A density of 6.96 g/cm³, to within 0.50 g/cm³, is the aim of a search among 12 crystals of two elements. Candidates are calculated one at a time with RPBE+D3(BJ) in the unnamed plane-wave code. For every candidate, the mean atomic mass is already available, as listed below.

| candidate | mean atomic mass (u) |
|---|---|
| MnPt (P4/mmm) | 125 |
| MoP (WC type) | 63 |
| MgO (rock salt) | 20 |
| TaN (rock salt) | 97 |
| MnO2 (P-3m1) | 29 |
| HgTe (zinc blende) | 164 |
| WC (WC type) | 98 |
| AuW (zinc blende) | 190 |
| CdS (zinc blende) | 72 |
| MgS (zinc blende) | 28 |
| GaN (zinc blende) | 42 |
| ZrC (rock salt) | 52 |

Among crystals of two elements, a higher density is mostly seen where the mean atomic mass is higher, according to earlier results. This guides the selection.

The search starts with MnPt, giving 16.09 g/cm³. As the value is too high, MnO2 is calculated next, its mean atomic mass being lower at 29 u. The result is 4.44 g/cm³. Linear estimation from the last two results gives a mean atomic mass of about 50 u. The nearest remaining candidate, ZrC (52 u), is calculated and gives 7.49 g/cm³. A straight line through the last two results places the target at a mean atomic mass of about 48 u. Of the remaining candidates, GaN comes nearest (42 u) and gives 6.42 g/cm³. No crystal was found. To reach 6.96 g/cm³, a mean atomic mass between 42 u and 52 u would be required according to the results and the search rule, and no untried candidate has one. The value for ZrC, 7.49 g/cm³, came closest.